Screening crystals that contain zinc by effective electron mass

The question: which of 11 crystals that contain zinc has an effective electron mass of 0.50 mₑ, within 0.01 mₑ? The effective electron mass is calculated with GLLB-SC in GPAW 26.7.0, one candidate at a time. The geometries come from an earlier relaxation with PBE. Earlier calculations give the minimum direct gap of each candidate. The table lists these values.

```json
[
  {"candidate": "MgZn2SeS2 (I-4m2)", "minimum direct gap (eV)": 3.4},
  {"candidate": "Zn3CdSe2S2 (P3m1)", "minimum direct gap (eV)": 1.6},
  {"candidate": "ZnF2 (Pbcn)", "minimum direct gap (eV)": 6.8},
  {"candidate": "Na2ZnS2 (P2_1/c)", "minimum direct gap (eV)": 4.5},
  {"candidate": "Zn5Hg3S8 (P3m1)", "minimum direct gap (eV)": 1.3},
  {"candidate": "MgZnCdO3 (P3m1)", "minimum direct gap (eV)": 2.5},
  {"candidate": "Li2ZnSnSe4 (I-4)", "minimum direct gap (eV)": 2.8},
  {"candidate": "MgZnCd2Te4 (Cm)", "minimum direct gap (eV)": 1.9},
  {"candidate": "MgZnPbS3 (Imm2)", "minimum direct gap (eV)": 2.5},
  {"candidate": "MgZnO2 (P-4m2)", "minimum direct gap (eV)": 4.2},
  {"candidate": "Zn2CdHgTe4 (Cm)", "minimum direct gap (eV)": 0.7}
]
```

For crystals that contain zinc, minimum direct gap and effective electron mass tend to rise together. A larger minimum direct gap mostly means a larger effective electron mass. This trend steers the search.

Starting with Na2ZnS2, we obtain 0.33 mₑ.

We are below the target. We pick a crystal with a larger minimum direct gap. That is ZnF2, with 6.8 eV, and it gives 0.50 mₑ.

The target was 0.50 mₑ. This crystal meets it, so the search stops here.